The aim is the share of Si replaced by Sn that brings the volume per atom of SiGe3 (Cm) to 25.68 Å³ within 0.20 Å³. The calculations use PET-OMAD-S in UPET. Calculations are available only at 0, 33.3, 66.7 and 100 %.

The first run, at 0 %, gives 21.96 Å³. Because the first run, at the end of the range, produced a value below the target, the search continued on the only side left. The run at 66.7 % gave 24.32 Å³. We continue in the same direction to 100 %, since the previous step did not go far enough. This gives 25.62 Å³. With this, the search for 25.68 Å³ is complete after three runs.